## Searching crystals of space group C2 for a chosen band gap

Our goal is a band gap of 1.2 eV, within 0.2 eV, among 9 crystals of space group C2. We compute the band gap of one candidate after another with SCAN in VASP. r2SCAN supplies the relaxed structures on which these calculations rest.

For each candidate, the table gives the known mean atomic mass.

```
candidate     mean atomic mass (u)
Li2TaNbO6                     38.4
BaSr2Sn3O6                    63.7
Zn2Ge2As3P                    66.5
HfTaN2                        96.9
LuScTi2O7                     38.9
Zn2Ge2AsP3                    55.5
CuAsN2                        41.6
Zr2Ti2Si5Ge3                  53.0
ZrHfN2                        74.4
```

For crystals of space group C2, earlier results link a higher mean atomic mass to a smaller band gap in most cases. We let this steer the search.

For BaSr2Sn3O6, our first candidate, the band gap is 0.4 eV.

Too low. A lower mean atomic mass should help, so we try Zn2Ge2AsP3 (55.5 u) and get 1.3 eV.

The search ends at Zn2Ge2AsP3: it gives 1.3 eV, close enough to 1.2 eV.